The goal is a crystal with a longitudinal speed of sound of 4.486 km/s, within 0.090 km/s, from a pool of 11 crystals of the CsCl type. Calculations with PBE, run in SIESTA 5.4.2, check the candidates one by one. Earlier calculations give the mean nearest-neighbour distance of each candidate, as listed below.

```
candidate,mean nearest-neighbour distance (Å)
AlCo,2.4737
HfCo,2.7389
ZrRu,2.8358
NbV,2.7480
NbMo,2.7998
TaNb,2.8734
AlPd,2.6621
HfRu,2.8151
AlNi,2.5087
TiRu,2.6737
LaAg,3.2902
```

The search is guided by earlier results for crystals of the CsCl type, in which a larger mean nearest-neighbour distance usually came with a lower longitudinal speed of sound.

1. For NbV, the first candidate, the result is 5.276 km/s.
2. That is too high, so the next candidate should have a larger mean nearest-neighbour distance: TaNb, at 2.8734 Å. It gives 4.519 km/s.

The value lies within the tolerance, which makes this crystal the answer to the search.